I looked for a crystal among 11 crystals that contain beryllium whose minimum direct gap is 5.180 eV, allowing 0.200 eV either way, using PBE in VASP 6.6.1 on one candidate at a time.

I list the mean nearest-neighbour distance of each candidate here, as known from earlier calculations.

| candidate | structure | mean nearest-neighbour distance (Å) |
|---|---|---|
| Be2TeS | P-4m2 | 2.238 |
| Be3Cd3Se2S4 | P3m1 | 2.280 |
| Be3CdS4 | P3m1 | 2.148 |
| BeCdSi2P4 | I-4 | 2.275 |
| BePdF6 | R-3 | 1.791 |
| CaBe2As2 | P-3m1 | 2.458 |
| BeAl2P2S | P-6m2 | 2.250 |
| LiBeP | P4/nmm | 2.344 |
| Be3Cd3Se5S | P3m1 | 2.347 |
| BeCd2Te2Se | P3m1 | 2.552 |
| BeH2 | P3_121 | 1.426 |

For crystals that contain beryllium, earlier results suggest that the minimum direct gap is mostly smaller when the mean nearest-neighbour distance is larger. I pick the next candidate with this in mind.

The first run, on BeCd2Te2Se, gives 0.515 eV.

That is too low, so I take a crystal with a smaller mean nearest-neighbour distance: BePdF6, with 1.791 Å. It gives 1.509 eV.

The value falls short, so the next candidate is BeH2, with the smaller mean nearest-neighbour distance of 1.426 Å. I get 6.234 eV.

After three runs, I have not found a suitable crystal. The results and the search rule place the wanted mean nearest-neighbour distance between 1.426 Å and 1.791 Å, and no remaining candidate lies there. BeH2 came closest, with 6.234 eV.